Among 11 crystals of four elements, I looked for one with a density of 3.592 g/cm³ to within 0.100 g/cm³. The calculations were done with SevenNet-l3i5 in SevenNet, one candidate at a time.

Below, each candidate is listed with its mean atomic mass, which was known beforehand.

\begin{tabular}{lr}
\hline
candidate & mean atomic mass (u) \\
\hline
MgHfZn3O6 (R3m) & 45 \\
InAg9SnSb (P4mm) & 111 \\
BaTi2PbO6 (P4mm) & 54 \\
CaZr2SnS6 (P4/mmm) & 53 \\
HfTiV2O8 (Pm) & 38 \\
Sr2HfTiO6 (P4/mmm) & 50 \\
Ti2Ga2GeSn (P4mm) & 71 \\
Ba3SrNi4O8 (Imm2) & 54 \\
NbVSi3C5 (P3m1) & 29 \\
Ga3AsPN (P3m1) & 55 \\
HfSi2SnO8 (I-4m2) & 40 \\
\hline
\end{tabular}

Earlier results for crystals of four elements show that those with a higher mean atomic mass mostly have a higher density, so I used that to guide the choice.

I started with Ga3AsPN, which gave 4.905 g/cm³. Since the result is above the target, I moved to a lower mean atomic mass and took HfTiV2O8 (38 u), which gave 3.534 g/cm³. That matches the target of 3.592 g/cm³ within the tolerance, so this is the crystal I was looking for. It took two runs to find it.